The aim is to find the biaxial strain in the (010) plane at which TiNb (Cmmm) has a density of 6.542 g/cm³ (tolerance 0.007 g/cm³). Calculations were run with PBE in Quantum ESPRESSO. The available settings are limited to 0, +1, +2 and +3 %.

A first calculation at 0 % returns 6.650 g/cm³.

The current value is too high, and stretching a crystal usually lowers its density. The search therefore continued with +2 %, which produced 6.545 g/cm³. This is within the tolerance of the target, so the search ends here.